### Choice of the pressure for a given volume per atom of Pb3AsPO8 (R3m)

Calculations with LDA in VASP 6.6.1 are used to find at which pressure the volume per atom of Pb3AsPO8 (R3m) comes to 12.896 Å³, within 0.040 Å³. The choice of setting is limited to 0, 2, 4 and 8 GPa.

First run: 0 GPa, giving 13.387 Å³. So far the value is too high. We know that pressure lowers the volume per atom. The search therefore moves to 4 GPa and obtains 12.898 Å³. That is close enough to 12.896 Å³. No further runs are needed.